We have 12 films that contain oxygen and want one with an electron affinity of 4.922 eV, give or take 0.100 eV. Each candidate gets its own PBEsol calculation in GPAW. All calculations start from crystal structures that r2SCAN has already relaxed.

Earlier work has calculated the band gap for all candidates. The table lists them.

```
candidate        crystal structure    film  band gap (eV)
TiSiO4(010)                   Cmmm   9.4 Å            0.5
ZrHfTi2O8(010)                Imm2  10.1 Å            1.8
Li2GeO3(100)                Cmc2_1   9.7 Å            3.9
ZnCdO2(11-20)                 P3m1   6.8 Å            0.9
LiInO2(110)               I4_1/amd   4.6 Å            1.0
Ta2O5(010)                    Cmmm  19.5 Å            0.7
HfO2(001)                     Pbca  10.1 Å            3.2
SiO2(001)                 P4_12_12   5.3 Å            3.7
AgReO4(001)                 I4_1/a   5.8 Å            1.8
Ga2O3(100)                    C2/m  17.9 Å            2.1
LaLuO3(100)                 P2_1/m  11.9 Å            3.3
KAlMo2O8(10-10)              P-3m1   4.9 Å            0.4
```

In earlier results for films that contain oxygen, candidates whose band gap is larger mostly have an electron affinity that is smaller. This guides which one the search tries.

The first candidate is KAlMo2O8(10-10), and its electron affinity comes out at 5.867 eV. Too high. We turn to LiInO2(110), whose band gap is larger at 1.0 eV, and obtain 3.933 eV. On a straight line, the target sits at a band gap around 0.7 eV. We pick Ta2O5(010), whose band gap of 0.7 eV comes closest, and obtain 4.931 eV. That matches the target of 4.922 eV, and the search ends after three runs.